**Adjusting the share of Se replaced by Te to set the volume per atom of PbSe (rock salt)**

At which share of Se replaced by Te does the volume per atom of PbSe (rock salt) reach 30.0 Å³, within 0.3 Å³? Calculations with PBEsol in GPAW answer this. Only a discrete set of settings can be examined here, namely 0, 25, 50, 75 and 100 %.

The first run, at 25 %, gives 29.5 Å³. The result falls short of the target. One run cannot show the direction, so we try 0 % as well and obtain 28.3 Å³. Turning round after a step in the wrong direction, we try 75 % and find 32.0 Å³. Between the results at 25 % and 75 % lies the target, so we calculate next at 50 %, which lies between them, and find 30.8 Å³. Here the search finds no suitable setting. The target of 30.0 Å³ falls between the results for 25 % and 50 %, yet both miss it by more than the tolerance. The best available choice is 25 %, with 29.5 Å³. Linear interpolation between the two results suggests the target would be met at about 35 %.